Finding the share of Al replaced by Si that sets the lattice parameter c of Al5CoNi4 (Cmmm)

We ask at which share of Al replaced by Si the lattice parameter c of Al5CoNi4 (Cmmm) reaches 2.81 Å, within 0.01 Å. PBEsol calculations in VASP 6.6.1 answer this. Calculations are available only at 0, 40, 60, 80 and 100 %.

The first run, at 40 %, gives 2.83 Å. This is too high. One run does not show which way to go. A second run at 0 % gives 2.86 Å.

The last two runs suggest, by a straight line, about 67 %. The closest setting we can use is 60 %. It yields 2.81 Å. This value is close enough to 2.81 Å. The search is complete after three runs.